This search asks which pressure gives CoWP (Pnma) a lattice parameter a of 5.72 Å, within 0.01 Å. The calculations are done with PBE in GPAW. Runs can be done at 0, 3, 6 and 12 GPa, but not at any setting in between or beyond.

The first run, at 6 GPa, gives 5.75 Å. So far the value is too high. Since pressure usually shortens the lattice parameters, the next setting to try is 12 GPa, which gives 5.72 Å. That is close enough to the target of 5.72 Å, so the search ends after two runs.